Target for this search: a maximum zone-centre phonon frequency without LO shift of 337.4 cm⁻¹, within 3.0 cm⁻¹, among 8 crystals of space group Fd-3m that contain sulfur. Candidates are calculated in turn with MACE-MPA-0 in MACE 0.3.16.

Listed here is volume per atom for the candidates, as found in earlier calculations.

```
candidate	volume per atom (Å³)
PbS2	26.73
CsS2O6	11.47
ZrS2	24.26
KFe2S6	20.14
RbOs2S6	23.52
SnS2	23.85
Co3S4	14.29
KRu2S6	22.25
```

Guiding the choice is a rule from earlier results for crystals of space group Fd-3m that contain sulfur: as volume per atom rises, maximum zone-centre phonon frequency without LO shift mostly falls.

A first calculation on KFe2S6 yields 358.5 cm⁻¹. Since the result is too high, KRu2S6 is chosen next for its larger volume per atom of 22.25 Å³, and it gives 339.1 cm⁻¹. Being within the tolerance, this crystal concludes the search.